Search over biaxial strain in the (001) plane for a chosen minimum optical phonon frequency of WSi2 (I4/mmm)

We want the biaxial strain in the (001) plane at which WSi2 (I4/mmm) has a minimum optical phonon frequency of 246.6 cm⁻¹, to within 1.0 cm⁻¹. To find it we run MACE-MPA-0 in MACE 0.3.16 at several settings. Calculations can be done at -1, -0.5, 0, +0.5 and +1 %, and at no other setting.

The first run, at 0 %, gives 243.3 cm⁻¹.

We are below the target and do not yet know which way to move. So the next run is at +1 %, which gives 232.0 cm⁻¹.

Fitting a straight line to the last two runs gives an estimate of about -0.29 %. We take -0.5 %, as close as we can get, and obtain 249.0 cm⁻¹.

We stop here with no setting that works. The results for -0.5 % and 0 % lie on either side of 246.6 cm⁻¹, and these two settings are next to each other, so there is nothing in between to try. Neither is within the tolerance. The closest is -0.5 %, giving 249.0 cm⁻¹, and a straight line between the two results crosses the target at about -0.29 %.